Among 11 crystals of space group I4/mmm that contain sulfur, we want one whose density comes to 5.923 g/cm³, within 0.100 g/cm³. The calculations use PBEsol in CP2K, one candidate at a time.

For every candidate, the mean atomic mass is known in advance:

| candidate | mean atomic mass (u) |
|---|---|
| BaS2 | 67.15 |
| Ta2S5 | 74.60 |
| Hf3Nb2S10 | 69.46 |
| SnPb4S5 | 110.78 |
| Y2Ti2S2O5 | 37.97 |
| Sn4PbS5 | 84.23 |
| Hg2Sn2PbS5 | 100.61 |
| Bi2SO2 | 96.40 |
| Ba2HfSe2S2 | 96.46 |
| Cd3PbSe2S2 | 95.81 |
| CdPb3Se2S2 | 119.51 |

We can use a trend seen in earlier results for crystals of space group I4/mmm that contain sulfur. Those with a higher mean atomic mass mostly have a higher density, which tells us where to look.

The first candidate is Sn4PbS5, which gives 5.585 g/cm³. Too low. So we look for a higher mean atomic mass and choose Bi2SO2, at 96.40 u. Its result is 8.835 g/cm³. The value is above the target. We move to a lower mean atomic mass and pick Cd3PbSe2S2, with 95.81 u, which gives 6.920 g/cm³. Here the search comes to an end without a hit. To see why, look at the range: based on what we have computed and the rule behind the search, the mean atomic mass should sit between 84.23 u and 95.81 u. Every candidate still left lies outside it. Of the crystals we did compute, Sn4PbS5 came closest, with 5.585 g/cm³.